### Finding the biaxial strain in the (001) plane at which Ni2Pd2SiGe3 (Pm) reaches a given volume per atom

At which biaxial strain in the (001) plane does the volume per atom of Ni2Pd2SiGe3 (Pm) reach 14.58 Å³, within 0.02 Å³? PBE calculations in VASP answer this. Calculations are available only at the following settings: -3, -2, -1 and 0 %.

The search begins at 0 %, with a result of 14.82 Å³. The value so far is too high. Since stretching a crystal usually gives it more volume, the next run uses -1 %, which gives 14.70 Å³. By a linear estimate, the target lies at about -2.0 %. The next run uses the nearest available setting, -2 %, and gives 14.58 Å³. The value falls inside the tolerance around the target, 14.58 Å³, and the search ends.